# Locating the strain along [110] under uniaxial stress that yields a desired density for V6OsGe (Pm-3)

Using VASP with PBE, we search for the strain along [110] under uniaxial stress that brings the density of V6OsGe (Pm-3) to 8.58 g/cm³ within 0.01 g/cm³. The accessible settings are restricted to -1.5, 0, +1.5 and +3 %.

The first run, at 0 %, gives 8.68 g/cm³. +1.5 % is chosen next because the value is too high and stretching a crystal usually lowers its density. This run gives 8.63 g/cm³. Drawing a straight line through the last two results points to about +3.0 %. The run at +3 %, closest to this, gives 8.58 g/cm³. This value falls inside the tolerance, which concludes the search.